Aim: find the biaxial strain in the (010) plane at which ZrHf2TiSi4 (Pm) has an in-plane stress of 4.161 GPa (tolerance 0.500 GPa). Method: r2SCAN, run in VASP. We are restricted to -1.6, -0.8, +0.8 and +1.6 %. Any other setting cannot be run.

Starting at +0.8 % gives 2.292 GPa. +1.6 % next, because the value is too low and more stretching needs more tensile stress. Result: 4.386 GPa. That meets the target of 4.161 GPa within tolerance. No further runs needed.